### Search over pressure for a wanted mean nearest-neighbour distance of ZrSO (P-4m2)

At which pressure does the mean nearest-neighbour distance of ZrSO (P-4m2) come to 2.2397 Å, within 0.0020 Å? Calculations with PBEsol, run in VASP, are used to settle this. Calculations are limited to a fixed set of settings, namely 0, 5, 10 and 15 GPa.

A first calculation at 0 GPa yields 2.2001 Å.

With the starting setting at the edge of what is available and its result below the target, the search can only proceed in one direction. It moves to 10 GPa, where the calculation returns 2.2396 Å. This meets the target within the allowed tolerance, and the search ends with two runs in total.